The target is an electronic permittivity of 13.644 for WN2 (P-6m2), with a tolerance of 0.005. We vary the strain along [1-100] under uniaxial stress and compute each setting with PBEsol in Quantum ESPRESSO. We restrict the calculations to the settings -1, 0, +1 and +2 %, since the setup admits no others.

At 0 %, the first calculation yields 13.659. The result exceeds the target. We test +1 % to learn which way the value moves and get 13.689. We turn back and try -1 % instead. The result is 13.644. The result meets the target of 13.644 within the tolerance, so the search stops here.